Candidate search for a given bulk modulus among crystals that contain tungsten

Among 10 crystals that contain tungsten, one with a bulk modulus of 51.6 GPa ± 0.3 GPa is sought. Each candidate is calculated in turn, using PET-OMat-S+D3(BJ) in UPET. Previously calculated formation energies of the candidates are as follows.

| candidate | formation energy (eV/atom) |
|---|---|
| WMo4S10 (Cm) | −0.9991 |
| W3MoTe4Se4 (Pmm2) | −0.3398 |
| WMo3S8 (Pmm2) | −0.9966 |
| W2Te3Se (P-6m2) | −0.1787 |
| W3MoTe3Se4S (Pm) | −0.4406 |
| W3MoTe2SeS5 (Pm) | −0.6874 |
| W3MoTe4Se4 (Pm) | −0.3409 |
| W3MoTe2Se3S3 (Pm) | −0.5833 |
| WSe2 (P6_3/mmc) | −0.5561 |
| WMoSe3S (Pmn2_1) | −0.7116 |

For crystals that contain tungsten, earlier results indicate that bulk moduli mostly fall as formation energies rise. Candidates are chosen accordingly.

The search begins with WMo4S10, which gives 58.4 GPa.

A candidate with a higher formation energy should bring the value down. The next one is W3MoTe3Se4S, whose formation energy is −0.4406 eV/atom, and it gives 53.6 GPa.

A straight line through the last two results puts the target at a formation energy of about −0.2079 eV/atom. Nearest among those left: W2Te3Se (−0.1787 eV/atom), giving 49.9 GPa.

The last two results, joined by a straight line, place the target near a formation energy of −0.2990 eV/atom. W3MoTe4Se4 (Pmm2), with −0.3398 eV/atom, is closest of those left. Result: 51.6 GPa.

With a target of 51.6 GPa, this crystal meets the criterion, and no further crystals are needed.